## Screening crystals that contain silicon for a target transverse speed of sound

Among 14 crystals that contain silicon, the workflow seeks one with a transverse speed of sound within 0.09 km/s of 2.70 km/s, calculating the transverse speed of sound with PET-OMAD-S in UPET for one candidate at a time. Candidates and their known mean atomic mass:

```
candidate	structure	mean atomic mass (u)
HfNb2Si6	C222	59.2
Si7Ge5	P3m1	46.6
Si4GeSn3	Cmm2	67.6
Si5Ge	C2/m	35.5
Co3PdSi4	R3	49.4
Si4GeSnN8	Pm	29.7
TaSiGe	P4/nmm	93.9
TiTaSi2C4	P3m1	41.6
Si3Ge5Sn2	Cm	68.5
PdSi2	fluorite	54.2
ScHfCo4Si4	Cmmm	57.2
HfSiC2	R3m	57.6
Pt6Si2Ge	Fmmm	144.4
ZrHf2Si3N8	P1	46.0
```

For crystals that contain silicon, the transverse speed of sound is mostly lower where the mean atomic mass is higher, according to earlier results. The next candidate is chosen on this basis.

The search starts with Si4GeSnN8, whose transverse speed of sound comes out as 4.31 km/s.

The result lies above the target, so the search moves to a higher mean atomic mass. Si3Ge5Sn2, at 68.5 u, gives 2.66 km/s.

This crystal is the match, found after two runs.